This part concerns TlCuO2 (P6_3/mmc). Using SevenNet-l3i5 calculations in SevenNet 0.13.0, I search for the biaxial strain in the (0001) plane at which its density is 7.82 g/cm³, give or take 0.02 g/cm³. For this question I am limited to the settings -1.5, 0, +1.5 and +3 %, and I cannot place runs between them.

At +3 % I get 7.51 g/cm³.

The value so far was too low. Since stretching a crystal usually lowers its density, I moved to 0 %, on the side this points to, and obtained 7.82 g/cm³.

That is close enough to the target of 7.82 g/cm³, and the search ends here.